Using GPAW with HSE06@PBE, we screen 9 crystals of space group Cc that contain oxygen one by one for a band gap of 5.7 eV within 0.2 eV. Before these calculations, each structure was relaxed with PBEsol. Each candidate's mean atomic mass is available beforehand:

| candidate | mean atomic mass (u) |
|---|---|
| RbCdH2I3O | 75 |
| GaBTeO2 | 48 |
| SnCO4 | 32 |
| LiNbSO2 | 33 |
| BaBrClO6 | 39 |
| HfSiN2O | 50 |
| SiO2 | 20 |
| Mg2HfSiO6 | 35 |
| ZnP2O6 | 25 |

Guided by earlier results, in which crystals of space group Cc that contain oxygen with a higher mean atomic mass mostly show a smaller band gap, the search proceeds accordingly. HfSiN2O is tried first, with a band gap of 5.0 eV. This is too low, so a crystal with a lower mean atomic mass follows: BaBrClO6 (39 u), giving 5.7 eV. This is the crystal sought, found after two runs.